Searching crystals of four elements for a wanted minimum direct gap

Among 13 crystals of four elements, the task is to find one with a minimum direct gap of 1.25 eV, within 0.03 eV. Candidates were run with r2SCAN+D3(BJ) in VASP, one by one. Earlier calculations give the following values of mean nearest-neighbour distance for the candidates.

| candidate | structure | mean nearest-neighbour distance (Å) |
|---|---|---|
| Hf4TiSnS12 | P-1 | 2.5022 |
| NaGaSeS | R3m | 2.6188 |
| W2Mo2TeSe7 | Pm | 2.5421 |
| ZrHfSe2S2 | Cm | 2.5810 |
| Ga7InSe7S | P3m1 | 2.4573 |
| AlGaIn2P4 | P3m1 | 2.4171 |
| H4C9N2O | C2/m | 1.2035 |
| Zr4TeSe4S3 | Cm | 2.6321 |
| GaBiTeSe2 | R3m | 2.7842 |
| WMo3Se4S4 | P3m1 | 2.4560 |
| GaInSeS | P6_3mc | 2.4900 |
| AlIn2SbAs2 | Cm | 2.5524 |
| KSrIn3P4 | P-43m | 2.7574 |

Earlier results for crystals of four elements show that those with a larger mean nearest-neighbour distance mostly have a smaller minimum direct gap. This guides the choice of the next candidate. The search begins with ZrHfSe2S2, which gives 0.94 eV. The result lies below the target. We therefore moved to a smaller mean nearest-neighbour distance and tried AlGaIn2P4 (2.4171 Å), which gives 1.24 eV. This crystal meets the target of 1.25 eV and is the one we wanted. The search took two runs.